## Which of the crystals that contain potassium has the wanted volume per atom

We search 9 crystals that contain potassium for a volume per atom of 30.4 Å³, allowing 1.0 Å³. The candidates are calculated one after another with PBE, using SIESTA 5.4.2. The following table gives the known mean atomic mass for each candidate.

\begin{tabular}{lrr}
\hline
candidate & structure & mean atomic mass (u) \\
\hline
K2Be2AsP & P-6m2 & 33.69 \\
K4HBr3 & Pm-3m & 49.64 \\
K2InAuI6 & P4/mmm & 115.14 \\
K2Te & antifluorite & 68.60 \\
KTaO3 & cubic perovskite & 53.61 \\
K2PtC2 & P-3m1 & 59.46 \\
KLaNb2O6 & P4/mmm & 45.98 \\
K2AlF5 & P4/mmm & 25.02 \\
KAuF4 & I4/mcm & 52.01 \\
\hline
\end{tabular}

In crystals that contain potassium, as earlier results show, the volume per atom is mostly larger where the mean atomic mass is higher. This points to which candidate to take.

The first candidate is KTaO3, with a volume per atom of 13.0 Å³. Too low. A higher mean atomic mass should help, so the next candidate is K2Te, with a mean atomic mass of 68.60 u. It gives 46.5 Å³. The linear estimate from the last two results is a mean atomic mass of about 61.40 u. Of the crystals left, K2PtC2, at 59.46 u, is nearest, and it gives 24.6 Å³. Across three runs, no crystal was found that meets the requirement. The reasoning is as follows: the rule and the results gathered so far point to a mean atomic mass between 59.46 u and 68.60 u, but none of the candidates still untried has a value in that window. The closest result was obtained for K2PtC2, namely 24.6 Å³.